# Selecting a crystal from crystals of four elements by its volume per atom

The task is to identify, among 10 crystals of four elements, a crystal whose volume per atom equals 22.5 Å³ within 0.6 Å³. Calculations are performed with r2SCAN in VASP 6.6.1 for one candidate at a time. The following table lists the mean atomic mass of each candidate, which is already known.

| candidate | mean atomic mass (u) |
|---|---|
| SrHfSi3O9 (P-6c2) | 35.31 |
| Ca3HfGeO7 (I4mm) | 40.28 |
| Ge3SnPb3C (Cm) | 121.28 |
| Si3SnSe7S (P1) | 65.65 |
| Al3Mo3SiGe2 (C2) | 60.24 |
| Al3Ga2In3P8 (Cm) | 50.79 |
| SrCaSn2O6 (Imm2) | 46.11 |
| CuAgAu4Sn6 (P3m1) | 139.30 |
| AlIn7Sb7As (Pm) | 109.87 |
| Ti4Pb2O9F2 (C2/m) | 46.34 |

Since earlier results for crystals of four elements show a larger volume per atom mostly accompanying a higher mean atomic mass, this relation serves as a guide in the search.

The search starts with SrHfSi3O9, whose volume per atom is calculated to be 13.6 Å³. Because the last result is too low, we move to Si3SnSe7S, whose mean atomic mass of 65.65 u is higher. The calculation yields 27.5 Å³. The straight line through the last two results hits the target near 54.74 u in mean atomic mass. Of the crystals left, Al3Ga2In3P8 is nearest, with 50.79 u. It comes out at 22.2 Å³. The crystal therefore matches the target within the tolerance and is the one the search was looking for.